### Pressure as a handle on the mean nearest-neighbour distance of CdSnSbI (Pmmn)

For CdSnSbI (Pmmn), we want the pressure that gives a mean nearest-neighbour distance of 3.040 Å within 0.002 Å. Calculations with PBE+D3(BJ) in the unnamed code settle this. Only the settings 0, 0.5, 1, 1.5 and 2 GPa are available for runs.

The first run, at 0 GPa, gives 3.065 Å. Our value is too high. It is known that pressure usually brings the atoms closer together. Following that, we try 1 GPa and obtain 3.048 Å. From the last two runs, a linear estimate places the target at about 1.47 GPa. At 1.5 GPa, the nearest available setting, we obtain 3.039 Å. The result lies within the tolerance, and the search is done after three runs.